Worked example: finding the share of Si replaced by Pb at which Si3Ge4Sn (I-42m) reaches a chosen mean nearest-neighbour distance

Here is a search problem. For Si3Ge4Sn (I-42m), at which share of Si replaced by Pb does the mean nearest-neighbour distance come to 2.7002 Å within 0.0100 Å? The runs use r2SCAN in the unnamed plane-wave code. Keep in mind that results can be obtained for 0, 33.3, 66.7 and 100 % only, so those are the settings we can check.

Run one is at 66.7 % and yields 2.5310 Å.
Since the result is too low and one point says nothing about the trend, we also try 0 %. This gives 2.4291 Å.
That step was in the wrong direction, so we try 100 % instead. It gives 2.6973 Å.
The run at 100 % gives 2.6973 Å, which meets the target of 2.7002 Å. In all, the search needed three runs.

The runs described above are summarised below, from first to last.

| share replaced (%) | mean nearest-neighbour distance (Å) |
|---|---|
| 66.7 | 2.5310 |
| 0 | 2.4291 |
| 100 | 2.6973 |